We look for the share of Sn replaced by Ge at which Sn3N4 (I-43d) has a band gap of 1.861 eV. A difference of 0.080 eV is allowed. The runs use PBEsol in the unnamed plane-wave code. We can only run the calculation at 0, 33.3, 66.7, 83.3 and 100 %. No other settings are available.

At 33.3 %, the first run gives 0.707 eV. This is too low. One run does not show which way to go, so we try 83.3 %. It gives 1.322 eV.

Still not there. We continue in the same direction to 100 %, which gives 1.846 eV. That is within the tolerance, so the search stops here.